The workflow calculates the minimum direct gap of 8 crystals that contain oxygen, one at a time. It stops when a result lies within 0.1 eV of 4.6 eV. The calculations use r2SCAN0 in the unnamed code.

For each candidate, the volume per atom is already known from earlier calculations. The table shows these values.

```
candidate  structure  volume per atom (Å³)
Cs2Sn2O3        R-3m                  25.7
HfSiO4      I4_1/amd                  10.6
Cs2Pb2O3        R-3m                  26.8
SnO2          rutile                  11.8
Cs2Ge2O3        R-3m                  23.3
WO3           P4/nmm                  13.7
HfSnO4        I4_1md                  12.1
TiSnO4        I4_1md                  11.0
```

The choice of candidates is guided by earlier results for crystals that contain oxygen. In these, the minimum direct gap is mostly smaller when the volume per atom is larger.

The first candidate is SnO2. Its minimum direct gap comes out as 4.4 eV.

The value is too low. TiSnO4 is calculated next, because its volume per atom of 11.0 Å³ is smaller. The result is 4.6 eV.

This crystal is the one that was looked for. The search ends here.